## Tuning the density of Bi2Sb2Se3S3 (R3m) by pressure

Calculations with PET-OMat-S+D3(BJ) in UPET were used to locate the pressure at which the density of Bi2Sb2Se3S3 (R3m) came to 6.80 g/cm³, within 0.03 g/cm³. Only the settings 0, 1, 2, 3 and 4 GPa were available for the calculations.

The starting point was 0 GPa, with a result of 6.33 g/cm³. Because pressure raises the density and the last result was too low, the search proceeded to 1 GPa. This run gave 6.50 g/cm³. A straight line through the last two runs reached the target at about 2.8 GPa. The nearest available setting, 3 GPa, gave 6.79 g/cm³. With this value within the tolerance, the search ended.